We searched among 13 crystals of two elements for one with a Debye temperature of 403 K, within 20 K, calculating the Debye temperature with PET-OMat-S in UPET for one candidate at a time. As a guide to the search, the table below lists the mean atomic mass of each candidate, which is already known.

| candidate | mean atomic mass (u) |
|---|---|
| Li3In (Fm-3m) | 33.91 |
| Rb2Bi3 (Fmmm) | 159.58 |
| Ag2Cl (CdI2 type) | 83.73 |
| Fe4Pt (I4/mmm) | 83.69 |
| FePd (R-3m) | 81.13 |
| FeSn (CsCl type) | 87.28 |
| MnAl3 (Cu3Au type) | 33.97 |
| BP (zinc blende) | 20.89 |
| RuO2 (Pa-3) | 44.36 |
| Mg3Bi2 (P-3m1) | 98.17 |
| MgO (zinc blende) | 20.15 |
| InSn3 (I4/mmm) | 117.74 |
| CdTe (R3m) | 120.00 |

Since earlier results for crystals of two elements show that a lower Debye temperature is mostly found where the mean atomic mass is higher, the search was directed accordingly.

The search started with Mg3Bi2, whose Debye temperature comes out as 161 K. The value falls short of the target, and we therefore selected RuO2, whose mean atomic mass of 44.36 u is lower. Its calculation gives 671 K. A straight line through the last two results puts the target at a mean atomic mass of about 72.64 u. Of the candidates left, FePd comes nearest, with 81.13 u. It gives 351 K. With the aim of reaching 403 K, the search was guided by a rule that, together with the values computed so far, narrows the mean atomic mass of the wanted crystal to between 44.36 u and 81.13 u. Since no candidate left untried has a mean atomic mass in this window, the search stops at this point. In three runs, the nearest value was 351 K, found for FePd.